A transverse speed of sound of 0.97 km/s, to within 0.10 km/s, is the aim of a search among 14 crystals that contain indium. Candidates are calculated one at a time with PET-MAD-S 1.6 in UPET.

The table below lists the volume per atom of the candidates as known from earlier calculations.

```
candidate      structure  volume per atom (Å³)
AlGa3In2N6          P31m                 12.49
InTlPN               R3m                 21.14
InBBiAs              R3m                 24.56
InPd7              Fm-3m                 15.39
AlGaIn6P8             P1                 24.32
Sc4InN5             I4/m                 11.58
Mg2AlIn             P2/m                 20.85
Al3In3Sb2AsP3       Amm2                 25.93
La4MgIn3Ag8        Pm-3m                 23.40
ScInN2            P4/mmm                 11.98
InAgCl2             R-3m                 25.96
Al3GaIn2N6            Cm                 12.14
AlIn2AsP2             Cm                 24.65
Y2AlIn5           I4/mmm                 23.57
```

For crystals that contain indium, a larger volume per atom has mostly been found together with a lower transverse speed of sound. The next candidate is chosen on this basis.

As the first candidate, Y2AlIn5 is calculated, and its transverse speed of sound comes out as 2.16 km/s. The value lies above the target. The next candidate, InAgCl2, has a larger volume per atom (25.96 Å³) and yields 1.01 km/s. This crystal matches the target of 0.97 km/s, and the search is stopped.